Matching a required work function within a set of films that contain oxygen

The task is to find which of 8 films that contain oxygen has a work function of 3.96 eV, within 0.08 eV. The work function is calculated for one candidate at a time with r2SCAN in the unnamed plane-wave code.

Earlier calculations give the mean nearest-neighbour distance of each candidate, listed below.

```json
[
  {"candidate": "Ti2O(10-11)", "crystal structure": "CdI2 type", "film": "11.4 Å", "mean nearest-neighbour distance (Å)": 2.09},
  {"candidate": "Mn2ZnO6(10-11)", "crystal structure": "P-31m", "film": "11.9 Å", "mean nearest-neighbour distance (Å)": 1.80},
  {"candidate": "CuO(101)", "crystal structure": "P4_2/mmc", "film": "7.7 Å", "mean nearest-neighbour distance (Å)": 1.85},
  {"candidate": "Mo2O3(10-11)", "crystal structure": "R-3c", "film": "9.7 Å", "mean nearest-neighbour distance (Å)": 1.99},
  {"candidate": "Ba2Cu3O5(100)", "crystal structure": "Cmmm", "film": "7.9 Å", "mean nearest-neighbour distance (Å)": 2.01},
  {"candidate": "Sr2VO4(001)", "crystal structure": "I4/mmm", "film": "18.8 Å", "mean nearest-neighbour distance (Å)": 2.11},
  {"candidate": "Ba2LuCu3O6(101)", "crystal structure": "P4/mmm", "film": "3.6 Å", "mean nearest-neighbour distance (Å)": 1.99},
  {"candidate": "YWO4(010)", "crystal structure": "Cmmm", "film": "6.9 Å", "mean nearest-neighbour distance (Å)": 2.00}
]
```

Earlier results for films that contain oxygen show that those with a larger mean nearest-neighbour distance mostly have a smaller work function. The search uses this to choose the next candidate.

The search starts with YWO4(010), which gives 3.78 eV.

Too low. The next candidate, Mo2O3(10-11), has a smaller mean nearest-neighbour distance of 1.99 Å and gives 3.94 eV.

The result is close enough to the target, and the search stops at this crystal.